### Tuning the band gap of Cs2SnPbI6 (P4/m) by biaxial strain in the (001) plane

We search for the biaxial strain in the (001) plane that brings the band gap of Cs2SnPbI6 (P4/m) to 0.571 eV ± 0.010 eV, using PBEsol in GPAW. The accessible settings are limited to -3, -2, -1 and 0 %.

A first calculation at 0 % returns 0.714 eV.

Too high a value from the first run, made at the outermost setting, leaves one side to search. Running -2 % next yields 0.565 eV.

The tolerance is met, and the search concludes.

Between the runs, interpolation gives about -1.92 % for exactly 0.571 eV.